Calculations with rev-vdW-DF2, done in Quantum ESPRESSO 7.5, are used to find the biaxial strain in the (001) plane at which the minimum direct gap of WMoO6 (Pm) comes to 2.44 eV, within a tolerance of 0.03 eV. For reference, the available settings are -2, -1, 0, +1 and +2 %, and no others.

A first run is made at 0 %. The result is 2.31 eV. This is too low. One run does not show which way to go, so a second run is made at +1 %. It gives 2.44 eV. With this, the target of 2.44 eV is reached within the tolerance, and no further runs are needed.